The aim is a volume per atom of 16.121 Å³ for TaAgW3 (Cm), within 0.010 Å³, and the setting to vary is the strain along [001] under uniaxial stress. Each run is a PBEsol calculation in VASP 6.6.1. The runs I have available cover -2, -1, 0, +1 and +2 % and nothing in between.

To start, I take 0 % and get 16.196 Å³. So far the result is too high, and I know that stretching a crystal usually gives it more volume. That points me to −2 %. It gives 16.052 Å³. The linear estimate from the last two runs is about −1.0 %. The nearest setting I can use is −1 %, and there I obtain 16.125 Å³. That is within the tolerance, so I stop here.